Finding the biaxial strain in the (0001) plane that gives CoPdSe2 (R-3m) a target strain normal to the plane

The question is at which biaxial strain in the (0001) plane the strain normal to the plane of CoPdSe2 (R-3m) reaches −0.65 %, within 0.10 %. This is answered by calculations with PET-OMat-S in UPET. Apart from -2.4, -1.2, +1.2 and +2.4 %, no settings are accessible to the runs.

The initial run was done at +2.4 % and yields −1.36 %.

The value so far is too low. Since a crystal that is stretched in a plane usually gets thinner across it, the next run uses +1.2 %, which gives −0.69 %. That lies within the tolerance, and no further runs were needed.